Candidates from 12 crystals of space group P6_3/mmc are calculated one by one with LDA in CP2K until one has a transverse speed of sound of 3.14 km/s within 0.10 km/s. Each candidate's mean atomic mass, already known, is listed in the table.

```
candidate	mean atomic mass (u)
Ni2Sn	79
C	12
CsHgSb	152
KHgSb	120
AlInS3	48
ScN	29
Sn	119
InTlS2	96
Si	28
Ge	73
Ag	108
TlBiS2	119
```

Since earlier results for crystals of space group P6_3/mmc show that a higher mean atomic mass mostly goes with a lower transverse speed of sound, the choice follows this trend.

First, CsHgSb is calculated, giving 1.46 km/s. Too low. The next candidate has a lower mean atomic mass: KHgSb, at 120 u, gives 1.64 km/s. This is too low, so a crystal with a lower mean atomic mass follows: InTlS2 (96 u), which gives 1.98 km/s. The straight line through the last two results reaches the target near a mean atomic mass of 14 u. The nearest candidate left is C (12 u), with 12.41 km/s. From the last two results, a straight line suggests a mean atomic mass of about 87 u. Ni2Sn, with 79 u, is nearest among the rest and gives 2.08 km/s. Linearly, the last two results point to a mean atomic mass of about 72 u. Among the remaining candidates, Ge (73 u) is closest. It gives 3.12 km/s. This crystal matches the target of 3.14 km/s within tolerance and is the one sought, found after six runs.